The task was to find, by calculation with HSE06 in PySCF, the pressure at which In2AsP (P-4m2) has a minimum direct gap of 0.53 eV within 0.02 eV. These values were computed on structures that had already been relaxed with PBE. Keep in mind that we can run it at 0, 1, 2 and 4 GPa, and at no other setting.

The first setting tried was 0 GPa, and it gave 0.43 eV. Next comes 1 GPa, with a result of 0.54 eV. The reason for this choice is that the first run, at an end of the available settings, gave a value that was too low, which leaves only one side open. With 0.54 eV at 1 GPa, the target is met. In all, this took two runs. Interpolating between the runs, exactly 0.53 eV would be reached at about 0.91 GPa.